Suppose we need the volume per atom of Zr2NbN3 (P-3m1) to be 12.005 Å³, to within 0.030 Å³. At which biaxial strain in the (11-20) plane does that happen? Calculations with PBE in VASP can tell us. You cannot pick any value you like here. Runs are possible at 0, +1.2, +2.4 and +3.6 %, and at no other settings.

To begin, a run at +1.2 % yields 11.833 Å³. So far the value is too low. Since stretching a crystal usually gives it more volume, the next setting should lie on the side this points to, so we try +3.6 %. It gives 12.201 Å³.

Next, we draw a straight line through the last two points. It meets the target near +2.3 %, so we run at +2.4 %, the closest setting, and get 12.017 Å³. We are now within the tolerance, which ends the search after three runs.